The goal is a minimum optical phonon frequency of 126 cm⁻¹, with a tolerance of 6 cm⁻¹. We go through 13 crystals of space group F-43m one at a time and calculate the minimum optical phonon frequency with r2SCAN in the unnamed code.

Earlier calculations give the volume per atom of each candidate, as listed below.

| candidate | volume per atom (Å³) |
|---|---|
| Fe2CoSn | 13.31 |
| TiNiWMo | 14.50 |
| MnCoRhGe | 12.80 |
| ZrSiO4 | 23.33 |
| HfSiO4 | 22.95 |
| TiAlCuW | 14.64 |
| MgHfTlAg | 20.43 |
| NbMnAlCo | 12.89 |
| MgTiTlAg | 19.15 |
| AlAgPtRu | 14.82 |
| Fe2RuSn | 14.28 |
| LiAlCo4Se8 | 18.67 |
| Mn2AlCo | 12.88 |

The search draws on earlier results for crystals of space group F-43m, which show that a larger volume per atom mostly comes with a lower minimum optical phonon frequency.

1. We start with Fe2RuSn, which gives 184 cm⁻¹.
2. Too high, so we turn to LiAlCo4Se8, whose volume per atom of 18.67 Å³ is larger. It gives 108 cm⁻¹.
3. The result lies below the target. We move to a smaller volume per atom and take TiAlCuW (14.64 Å³), which yields 165 cm⁻¹.
4. The result lies above the target. We move to a larger volume per atom and take AlAgPtRu (14.82 Å³), which yields 139 cm⁻¹.

Based on the completed runs and the rule that guides the search, the wanted crystal should show volume per atom between 14.82 Å³ and 18.67 Å³. None of the untried candidates lies in that window, so the search closes here. The nearest value belongs to AlAgPtRu, which gives 139 cm⁻¹.